The task is to find which of 9 crystals that contain oxygen has a density of 6.986 g/cm³, within 0.200 g/cm³. The density is computed with MACE-MPA-0+D3(BJ) in MACE, one candidate at a time. For each candidate the mean atomic mass is known in advance. The values are as follows.

| candidate | structure | mean atomic mass (u) |
|---|---|---|
| LuTaO4 | P-4m2 | 70 |
| Na2NbPO6 | R32 | 27 |
| SrHfAl2O6 | P4/mmm | 42 |
| TiSi3O8 | R3m | 22 |
| HfZn2SnO6 | R3 | 52 |
| MgZnO2 | Pmc2_1 | 30 |
| Li2TaVO6 | R-3 | 34 |
| LaLu5Al2O12 | Cm | 63 |
| ScNbPb2O6 | P4/mmm | 65 |

In earlier results for crystals that contain oxygen, candidates with a higher mean atomic mass mostly showed a higher density. That trend guides the selection here.

1. First up is LuTaO4, with a calculated density of 10.632 g/cm³.
2. Since the value is too high, the next choice is SrHfAl2O6, whose mean atomic mass of 42 u is lower. It yields 6.858 g/cm³.

That result is within the tolerance, so this crystal is the one sought.